## Targeting a specified mean nearest-neighbour distance in AuSbPBr (P3m1) through control of pressure

Calculations with PBE+D3(BJ), performed in GPAW 26.7.0, are used to determine the pressure at which the mean nearest-neighbour distance of AuSbPBr (P3m1) equals 2.5061 Å to within 0.0010 Å. Within this study, a crystal can be evaluated at 0, 0.5, 1 and 2 GPa only.

The search begins at 1 GPa, where the result is 2.4958 Å.

So far the value is too low. It is known that pressure usually brings the atoms closer together. The search therefore moves to 0.5 GPa, and the result is 2.5007 Å.

According to a linear estimate based on the last two runs, the target should be met at about −0.05 GPa. At 0 GPa, the nearest setting that can be used, the result is 2.5060 Å.

With this result inside the tolerance, the search is complete after three runs.